## A target density among crystals that contain zirconium

Which of 12 crystals that contain zirconium has a density of 5.0 g/cm³, within 0.2 g/cm³? We calculate the density for one candidate at a time with PBE+D3(BJ) in VASP.

For every candidate we already know the mean atomic mass, given in the following table.

```
candidate,structure,mean atomic mass (u)
ZrHf3Te2Se6,Pm,113.0
ZrZnI6,R3,114.8
Zr5Se9S,P3m1,79.9
ZrWTe2S2,Pm,99.1
ZrPt3Se4S4,P3m1,93.4
Zr3Se4S2,C2/m,72.6
ZrPtSe2S2,C2/m,84.7
ZrP2H2O6,P-3m1,22.8
ZrHfSn2S8,P3m1,63.6
ZrHfTaSe6,P312,102.7
ZrTiBr2,P3m1,74.7
ZrV2H2O6,P-3m1,26.5
```

Within crystals that contain zirconium, earlier results show the mean atomic masses and densities mostly rising together, with a higher mean atomic mass usually meaning a higher density. This is what guides our choice.

1. We start with ZrV2H2O6, which gives 3.0 g/cm³.
2. Too low, so we move to a higher mean atomic mass and try Zr3Se4S2 (72.6 u). Its result is 5.1 g/cm³.

This is the crystal we were looking for, and the search ends here.